Question: which of 9 crystals of space group P3m1 that contain carbon has a formation energy of -0.888 eV/atom, within 0.050 eV/atom? The formation energy is calculated for one candidate at a time with r2SCAN in the unnamed code.

Known volume per atom per candidate, taken from previous calculations:

| candidate | volume per atom (Å³) |
|---|---|
| Si5Ge2SnC4 | 14.386 |
| VWMoC | 13.003 |
| TaCrMoC3 | 10.214 |
| ZrMoC2 | 13.261 |
| HfTa2CN2 | 11.143 |
| Nb4MoCN4 | 10.817 |
| TiNb2CN2 | 10.530 |
| HfWCN | 11.184 |
| HfTiTa2Nb2C6 | 11.215 |

For crystals of space group P3m1 that contain carbon, volume per atom and formation energy have mostly risen together in earlier results: a larger volume per atom, a higher formation energy. Candidates are picked accordingly.

First run on ZrMoC2: -0.127 eV/atom.

Since the value is above the target, HfTiTa2Nb2C6 follows, with its smaller volume per atom of 11.215 Å³. It gives -0.867 eV/atom.

The target was -0.888 eV/atom, and this crystal meets it. Search stopped after two runs.